The task: find the pressure at which ZrCdBr2O2 (P4mm) has a band gap of 1.212 eV, give or take 0.007 eV. Calculations with PBE+D3(BJ), run in VASP, will answer it. For this question, the allowed settings are 0, 1, 2 and 4 GPa. A run at any other setting is not possible.

As a first run, we take 0 GPa. This gives 1.344 eV. At this point the search has one direction open: the first run used an end setting and its value was too high. So 1 GPa is next, and it gives 1.296 eV. A straight line through the last two runs reaches the target at about 2.8 GPa. The nearest available setting is 2 GPa, which gives 1.258 eV. Next, we draw a straight line through the last two points. It meets the target near 3.2 GPa, so we run at 4 GPa, the closest setting, and get 1.209 eV. We are now within the tolerance, which ends the search after four runs.